At which biaxial strain in the (0001) plane does the volume per atom of Cr4Mo4CN7 (P3m1) come to 9.36 Å³, within 0.03 Å³? We answer this with MACE-MPA-0 runs in MACE 0.3.16. The setup allows runs at -2, -1, 0, +1 and +2 % and at no other settings.

We start at 0 % and get 9.24 Å³. We know that stretching a crystal usually gives it more volume. With the value too low, the next setting is +2 %, and it returns 9.49 Å³. We fit a straight line to the last two runs, which hits the target near +1.0 %. The run at +1 %, closest to that, gives 9.36 Å³. This is within the tolerance, so the search stops here.